Which of 12 crystals of space group Cm has a longitudinal speed of sound of 3.611 km/s, within 0.200 km/s? To find out, we calculate the longitudinal speed of sound of one candidate after another with PET-OMat-S in UPET 0.3.1. To guide the choice, the table below gives the known mean atomic mass of every candidate.

```
candidate     mean atomic mass (u)
Be6Te5Se                      64.3
Co3Rh2Ir                      95.8
K4Na2Al2As3P                  42.7
Sn2Pb3Se3S2                  116.0
BaSrCd4Si4                    78.7
ScGa3In2N6                    47.3
MgPb4SeS4                    106.0
Al4GaAsP4                     37.6
Zn3Al3AsP2S3                  42.5
SiGe8SnC2                     62.7
ScAl2Ga3N6                    32.7
YSc4B2N7                      27.7
```

Among crystals of space group Cm, a higher mean atomic mass has mostly gone together with a lower longitudinal speed of sound in earlier results. The search uses this as a guide.

1. We start with Sn2Pb3Se3S2, which gives 2.894 km/s.
2. To bring the value up, we go to a lower mean atomic mass. The candidate MgPb4SeS4, at 106.0 u, gives 3.489 km/s.

After two runs, MgPb4SeS4 gives 3.489 km/s and satisfies the target of 3.611 km/s.